This experiment determines, with Stillinger-Weber in LAMMPS 22 Jul 2025, the pressure at which ZnSe (zinc blende) has a density within 0.006 g/cm³ of 5.303 g/cm³. The available settings are limited to 0, 0.5, 1 and 1.5 GPa, and each run uses one of these.

The first run is made at 0 GPa and gives 5.263 g/cm³.
The current result is too low. It is known that pressure raises the density, so the search moves to 0.5 GPa, where the value is 5.305 g/cm³.
The value is within the tolerance, which ends the search after two runs.
An interpolation between runs places the exact value of 5.303 g/cm³ at about 0.476 GPa.